The aim is to find the share of Hf replaced by Zr that brings the density of Hf3TiO8 (Immm) to 8.4 g/cm³, with a tolerance of 0.2 g/cm³. Runs were done with PBEsol in Quantum ESPRESSO 7.5. The available settings are limited to 0, 33.3, 66.7 and 100 %.

The first run, at 100 %, gives 5.2 g/cm³. 66.7 % was taken next, giving 6.2 g/cm³. This follows because the first run, made at an extreme setting, was too low, so only settings on one side were left.

The direction was correct but the step was too short. At 33.3 %, further along, 7.3 g/cm³ is obtained. The last step went the right way but not far enough, so 0 % is tried next. It gives 8.3 g/cm³. The target is reached at 0 %, where 8.3 g/cm³ is obtained. This took four runs.

The table below lists every run mentioned above, in the sequence in which the runs were made.

| share replaced (%) | density (g/cm³) |
|---|---|
| 100 | 5.2 |
| 66.7 | 6.2 |
| 33.3 | 7.3 |
| 0 | 8.3 |